Task: find the share of Ti replaced by Ga at which Ti (hcp) has a lattice parameter a of 2.901 Å (tolerance 0.001 Å). Calculations are run with PBEsol in the unnamed code. Runs are possible only at the following settings: 0, 2.08, 3.12 and 5.56 %.

The search begins at 3.12 %, which gives 2.893 Å. Too low, but one run does not show which way to go. At 5.56 %, 2.886 Å is obtained. By a straight line through the two latest results, the target lies at about 0.3 %. The run at 0 %, nearest to it, gives 2.901 Å. This falls within the tolerance, so no further settings were tried.